### Finding the pressure at which Hf2Ti2AlN3 (P-3m1) reaches a target mean nearest-neighbour distance

We look for the pressure that brings the mean nearest-neighbour distance of Hf2Ti2AlN3 (P-3m1) to 2.23 Å (tolerance 0.01 Å), using PET-OMat-S in UPET 0.3.1. Runs are possible only at 0, 4, 8 and 16 GPa.

A run at 16 GPa opens the search with 2.21 Å.

The current result is too low. It is known that pressure usually brings the atoms closer together. This points to 4 GPa, which gives 2.25 Å.

The last two runs, joined by a straight line, point to about 10.0 GPa. The next run, at 8 GPa, the nearest available setting, gives 2.23 Å.

With this result inside the tolerance, the search ends. It takes three runs in all.